Task: determine the pressure for which the density of CuBiTe2 (R-3m) equals 9.3 g/cm³ to within 0.1 g/cm³, using PET-OMAD-S calculations in UPET 0.3.1. We may carry out runs at 0, 1.5, 3 and 6 GPa and at no intermediate or additional settings.

Run 1 at 0 GPa: 8.6 g/cm³. The current result is too low. Given that pressure raises the density, 1.5 GPa is the sensible next choice, and it yields 8.8 g/cm³. A straight line through the last two runs reaches the target at about 5.2 GPa. The nearest available setting is 6 GPa, which gives 9.3 g/cm³. Result: 6 GPa gives 9.3 g/cm³, which meets the target. Three runs were needed in all.